Our aim was to identify, among 12 crystals of three elements, a crystal with a transverse speed of sound of 1.83 km/s to within 0.08 km/s. Each candidate's transverse speed of sound was calculated in turn with PBEsol in VASP. The table below lists the mean nearest-neighbour distance of the candidates, taken from calculations carried out earlier.

```
candidate  structure  mean nearest-neighbour distance (Å)
RbAg3Br4       Pm-3m                               2.9828
Zn3CdO4          R3m                               1.9858
Al2AsP          R-3m                               2.5478
LiTaSe3          R3c                               2.4869
BaAgAs         P-6m2                               2.8951
Ga2BAs3         P3m1                               2.2589
Zn3CdO4         Pmm2                               1.9990
NbV2B6          R-3m                               1.9331
KInSe2        I4/mcm                               2.8233
CsKF2         P4/mmm                               2.8471
Al3As2P        I-4m2                               2.4200
HfGeO4          Cmmm                               1.9369
```

For crystals of three elements, previous results indicate that the transverse speed of sound tends to be lower where the mean nearest-neighbour distance is larger, and the choice of the next candidate followed this trend. For HfGeO4, the first candidate, the transverse speed of sound turned out to be 3.81 km/s. Since the value lay above the target, the next candidate was LiTaSe3, which has a larger mean nearest-neighbour distance of 2.4869 Å, and its calculation returned 1.81 km/s. This is the crystal that was sought, so the search ended here after two runs.